This search looks for the share of Sc replaced by Al that brings the mean nearest-neighbour distance of YSc4N5 (Immm) to 2.2071 Å within 0.0100 Å. All runs use PBE in VASP 6.6.1. The available settings are 0, 25, 50, 75 and 100 %, and runs at settings in between are not possible.

At 0 %, the first result is 2.2604 Å.

Starting from an end setting gave a result that is too high. The search therefore proceeds in the one direction left open, to 25 %, where the result is 2.2026 Å. After two runs, 25 % gives 2.2026 Å, which is close enough to 2.2071 Å.